The aim here is to identify, among 13 films that contain palladium, a crystal whose density of states near the Fermi level equals 0.34 states/eV per atom within 0.05 states/eV per atom. Candidates are calculated one after another with PBEsol in the unnamed plane-wave code.

For each candidate, the mean nearest-neighbour distance has been determined in earlier calculations. These values are collected below.

```
candidate           crystal structure                     film  mean nearest-neighbour distance (Å)
PdSi(100)                        Pnma                   11.1 Å                               2.4062
Ba2CoPdAs2(11-20)                   –   9 Å, Co at the surface                               2.6248
Ni2Pd4Si3(010)                   Amm2                   15.9 Å                               2.3455
PdPt(101)                      P4/mmm                    6.7 Å                               2.7135
PdPtW(100)                       Imm2                    4.1 Å                               2.5996
AlPd16Si(001)                       –   8 Å, Si at the surface                               2.5516
Ag2Pd7(10-11)                       –  11 Å, Ag at the surface                               2.6916
Co2PdSi6(10-10)                 P-3m1                   13.1 Å                               2.2839
Ti2PdSi2Ge(010)                     –   9 Å, Pd at the surface                               2.5370
PdGe(001)                        Pnma                    9.3 Å                               2.4837
Ca5Co6Pd4Si10(100)                  –  10 Å, Pd at the surface                               2.4166
Ni3Pd2PtSi3(010)                 Amm2                   21.0 Å                               2.3351
Co3Pd2PtO6(100)                  C2/m                   14.7 Å                               1.9000
```

The choice is guided by a trend in earlier results for films that contain palladium: those with a larger mean nearest-neighbour distance mostly show a higher density of states near the Fermi level. PdPtW(100) is calculated first and gives 1.02 states/eV per atom. The result lies above the target. A candidate with a smaller mean nearest-neighbour distance is therefore selected, namely Ni3Pd2PtSi3(010), at 2.3351 Å, and its calculation yields 0.27 states/eV per atom. The last two results, joined by a straight line, point to a mean nearest-neighbour distance of about 2.3598 Å. This is best matched among the remaining candidates by Ni2Pd4Si3(010) (2.3455 Å), for which the value is 0.28 states/eV per atom. This result is too low, so a crystal with a larger mean nearest-neighbour distance is taken next: Ca5Co6Pd4Si10(100), with a mean nearest-neighbour distance of 2.4166 Å. It gives 0.62 states/eV per atom. On a linear estimate, the target should be met at a mean nearest-neighbour distance near 2.3580 Å. PdSi(100), with a mean nearest-neighbour distance of 2.4062 Å, is the nearest of the remaining crystals and gives 0.36 states/eV per atom. The result matches the target of 0.34 states/eV per atom, so this crystal is the one sought.